Let's search 10 crystals that contain gallium for one whose minimum direct gap comes to 1.392 eV, within 0.080 eV, calculating one candidate at a time with LDA in GPAW. For the structures, we used ones already relaxed with PBEsol, a separate method from the one used here.

The table gives the mean atomic mass for all the candidates, known beforehand.

| candidate | structure | mean atomic mass (u) |
|---|---|---|
| AlGa2N3 | Cm | 34.7 |
| Al2GaAsP2 | Cm | 43.4 |
| AlGa2InO6 | Cm | 37.7 |
| Al2GaP2N | Imm2 | 33.3 |
| AlGa2N3 | Cmc2_1 | 34.7 |
| ScAl2GaO6 | Cm | 26.5 |
| GaIn3N4 | C2/m | 58.8 |
| AlGa3O6 | Cm | 33.2 |
| Ga5As3P2 | Imm2 | 63.5 |
| GaBSO2 | Ima2 | 28.9 |

Here is what guides the choice: among crystals that contain gallium, a higher mean atomic mass mostly goes with a smaller minimum direct gap, going by earlier results.

The search opens with AlGa2InO6, with a minimum direct gap of 1.928 eV. That is too high, so a crystal with a higher mean atomic mass comes next: Al2GaAsP2, with a mean atomic mass of 43.4 u. It gives 1.477 eV. The result exceeds the target, and the search turns to a higher mean atomic mass. The choice is GaIn3N4, at 58.8 u, which yields 0.835 eV. Between 43.4 u and 58.8 u: that's the mean atomic mass the wanted crystal should have, judging by the results and the rule we followed. Unfortunately, none of the untried candidates has a mean atomic mass in that interval, so there's nothing left to pick. Of the three runs we made, the one that got nearest was for Al2GaAsP2, at 1.477 eV.